Finding the right biaxial strain in the (0001) plane for a chosen volume per atom in LuYO3 (P3m1)

The goal is a volume per atom of 13.58 Å³ for LuYO3 (P3m1), give or take 0.02 Å³. The question is what biaxial strain in the (0001) plane gets there. We use PBE calculations in SIESTA to find out. Runs were possible at a fixed set of settings only. These were -1, 0, +1 and +2 %.

We start at +2 %. The result is 13.70 Å³.

It is known that stretching a crystal usually gives it more volume. With the value too high, the search turns to 0 %. The result there is 13.46 Å³.

A straight line through the last two runs hits the target at about +1.0 %. The nearest available setting is +1 %. It gives 13.59 Å³.

This is close enough to the target of 13.58 Å³. The search stops after three runs.